This section looks for the pressure that gives WSe2 (P6_3/mmc) a maximum zone-centre phonon frequency without LO shift of 304.5 cm⁻¹, allowing a tolerance of 0.6 cm⁻¹. The calculations were carried out with rev-vdW-DF2 in Quantum ESPRESSO. For this part of the report, the only settings that could be modelled were 0, 2, 4 and 6 GPa.

I started at 4 GPa, which gives 308.6 cm⁻¹.

The value is above the target, but with only one result the direction is unclear, so I tried 0 GPa next, which gives 300.3 cm⁻¹.

A straight line through the last two runs reaches the target at about 2.0 GPa. The nearest available setting is 2 GPa, which gives 304.7 cm⁻¹.

The result is within the tolerance of the target, so the search finished after three runs.